### Finding a crystal with a given Fermi velocity among crystals with the Heusler structure

The task is to pick, from 8 crystals with the Heusler structure, one with a Fermi velocity of 9.2 ×10⁵ m/s, allowing 0.3 ×10⁵ m/s either way. The Fermi velocity of each candidate is calculated with PBEsol in GPAW 26.7.0, one at a time. The structures themselves come from an earlier relaxation with r2SCAN, not from the method used for the properties.

We do not need to calculate the mean atomic mass, because it is already known for all candidates, and the table lists it.

| candidate | mean atomic mass (u) |
|---|---|
| CuAu2Sn | 144.0 |
| CuRh2Sn | 97.0 |
| CuPd2Sn | 98.8 |
| Co2ReGe | 94.2 |
| LiPd2Sn | 84.6 |
| CuRu2Sn | 96.1 |
| MnCo2Ge | 61.4 |
| CoCu2Sn | 76.2 |

Earlier results for crystals with the Heusler structure show that those with a higher mean atomic mass mostly have a higher Fermi velocity. We used this to guide our choice of candidates.

We start with Co2ReGe. Its Fermi velocity is 1.5 ×10⁵ m/s. That lies below the target, so we move to CuAu2Sn, which has a higher mean atomic mass of 144.0 u. The calculation gives 9.4 ×10⁵ m/s. With this result the crystal meets the requirement, and the search stops.